This section determines the biaxial strain in its plane at which MoO3 (single layer) has an electron affinity of 6.17 eV, to within 0.02 eV, using HSE06@PBE calculations in GPAW. The structures used here had previously been relaxed with PBEsol. Only a fixed set of settings could be run, namely -1.2, 0, +1.2 and +2.4 %.

My first calculation was made at -1.2 % and gave 6.48 eV.
At the extreme setting used first, the result came out too high. This left settings on one side only, and the following run, at 0 %, gave 6.34 eV.
From a straight line through the previous two runs, I estimated about +1.5 %. The nearest setting available was +1.2 %, where the value came out as 6.21 eV.
Going further in the same direction, to +2.4 %, gave 6.11 eV.
The search ended without a match. The target of 6.17 eV falls between the results for the neighbouring settings +1.2 % and +2.4 %, but both lie outside the tolerance. I report +1.2 % as the closest, at 6.21 eV, and linear interpolation places the target near +1.7 %.

For reference, every run mentioned in this article appears in the table below, in the sequence in which it was made.

```
strain (%),electron affinity (eV)
-1.2,6.48
0,6.34
1.2,6.21
2.4,6.11
```